# Tuning the in-plane stress of Na4CuPdF8 (P-1) by biaxial strain in the (100) plane

For Na4CuPdF8 (P-1), the in-plane stress depends on the biaxial strain in the (100) plane. Using r2SCAN in the unnamed code, we search for the biaxial strain in the (100) plane that gives 1.116 GPa, within 0.100 GPa. Consider only -1.6, -0.8, +0.8 and +1.6 %, since runs at any other setting are not possible here.

A first calculation at -1.6 % gives -1.183 GPa. The current result is too low. It is known that more stretching needs more tensile stress. The search therefore moves to -0.8 %, which gives -0.599 GPa. A straight line through the last two runs reaches the target at about +1.55 %. The nearest available setting is +1.6 %, which gives 1.125 GPa. The value is accepted. In total, three runs were made.